Which pressure gives BaMnAsP (I4/mmm) the volume per atom we want

Using PBEsol in VASP, we look for the pressure at which BaMnAsP (I4/mmm) reaches a volume per atom of 21.767 Å³, allowing 0.040 Å³ either way. The available settings are 0, 0.5, 1 and 2 GPa, and no others can be run.

Our first run is at 0 GPa, with a result of 22.145 Å³. We know that pressure lowers the volume per atom. With the current value too high, that points toward 0.5 GPa, which comes out at 21.952 Å³. From a straight line through the last two points, the target should be at roughly 0.98 GPa. At 1 GPa, the nearest setting, we get 21.769 Å³. With 21.769 Å³ at 1 GPa, we are within range of 21.767 Å³. The search needed three runs.